Finding a desired effective electron mass among crystals that contain silicon

This search covers 9 crystals that contain silicon. We seek an effective electron mass of 0.42 mₑ within 0.01 mₑ. Each candidate is calculated in turn with MVS in VASP. The crystal structures were relaxed with r2SCAN beforehand. Earlier calculations provide the following values of band gap.

```
candidate      structure  band gap (eV)
HfSi3C4             Amm2          1.384
Si2GeSn3N8            Cm          2.009
ZrSi3C4             Amm2          1.210
SiSn2N4           P2_1/m          2.104
NbRhSi      half-Heusler          0.680
Si5SnN8               Pm          4.098
SiSn3O8            P-4m2          3.317
Si3SnO8            P-4m2          4.836
SiSn5N8               Pm          1.482
```

Among crystals that contain silicon, those with a larger band gap mostly have a larger effective electron mass, according to earlier results. The search uses this trend.

A first calculation, for Si2GeSn3N8, gives 0.29 mₑ. Since this is too low, a crystal with a larger band gap is taken next: SiSn3O8, with a band gap of 3.317 eV, which gives 0.41 mₑ. It meets the target within the tolerance. The search ends after two runs.